At what pressure does the Fermi velocity of CdCoB2 (Amm2) reach 3.03 ×10⁵ m/s, within 0.01 ×10⁵ m/s? Calculations with PBEsol in VASP answer this. Only 0, 2.5, 5 and 7.5 GPa are open to calculation.

A first calculation at 0 GPa gives 2.97 ×10⁵ m/s. The value from the first run is too low. That run used an extreme setting, so every remaining setting lies on one side. We try 2.5 GPa next and get 3.00 ×10⁵ m/s. A straight line through the last two results points to 5.0 GPa. The nearest setting we can use is 5 GPa. It gives 3.04 ×10⁵ m/s. This meets the target, 3.03 ×10⁵ m/s, within the tolerance. The search took three runs.

Below is every run so far, listed in order of execution.

```
pressure (GPa)  mean Fermi velocity (×10⁵ m/s)
0                                         2.97
2.5                                       3.00
5                                         3.04
```